### Finding the biaxial strain in the (001) plane that gives K3SbO4 (P-43n) a chosen volume per atom

At what biaxial strain in the (001) plane does the volume per atom of K3SbO4 (P-43n) reach 21.06 Å³, to within 0.07 Å³? We answer this with calculations using PET-OMat-S in UPET 0.3.1. Only the settings -4.5, -3, -1.5 and 0 % are open to calculation, and no values in between can be tried.

We begin at 0 % and obtain 21.49 Å³. So far the value is too high. Physics gives a clear hint here: stretching a crystal usually gives it more volume. Following that hint, we move to -1.5 % and obtain 21.03 Å³. The run at -1.5 %, with 21.03 Å³, meets the target, and we stop after two runs.